Here 14 crystals that contain selenium are searched for a maximum zone-centre phonon frequency without LO shift of 194 cm⁻¹, within 10 cm⁻¹. PET-OMat-S runs in UPET take them one after another.

Known in advance, the mean atomic mass of each candidate is listed below:

| candidate | mean atomic mass (u) |
|---|---|
| Mn2SeS (P3m1) | 55.2 |
| Na3SrYSe4 (P-43m) | 62.4 |
| SnPbSeO2 (P4/mmm) | 87.4 |
| Ga4TeSeS2 (Pm) | 68.7 |
| Cd4HgSe5 (R3m) | 104.5 |
| NaAsSe2 (R-3m) | 64.0 |
| Hg2Pb2Se3S (Pm) | 135.6 |
| GeBi2Te3Se (Imm2) | 136.1 |
| Ge4Sn3Se7 (C2/m) | 85.7 |
| CdPbSeS (P6_3mc) | 107.7 |
| Mn4AlCuSe8 (F-43m) | 67.3 |
| Cu6Te2SeS3 (P3m1) | 67.6 |
| PtGeSb2TeSe4 (Cm) | 106.1 |
| FeHSe2 (Pnnm) | 53.7 |

Earlier results for crystals that contain selenium show that a higher mean atomic mass mostly goes with a lower maximum zone-centre phonon frequency without LO shift. This guides the choice.

The first candidate is CdPbSeS. Its maximum zone-centre phonon frequency without LO shift comes out as 207 cm⁻¹.

Too high. A crystal with a higher mean atomic mass comes next: Hg2Pb2Se3S, at 135.6 u. It gives 199 cm⁻¹.

That matches 194 cm⁻¹ within the tolerance, so this is the crystal.